For Si3Ge5 (P3m1), we search for the pressure that gives a lattice parameter a of 3.9180 Å within 0.0050 Å, using PBE in GPAW. The data set contains runs at 0, 2, 4 and 6 GPa only.

A first run at 0 GPa returns 3.9856 Å. The current value is too high, and pressure usually shortens the lattice parameters. The search therefore continues with 4 GPa, where it finds 3.9194 Å. The result is close enough to the target, and no further run is needed.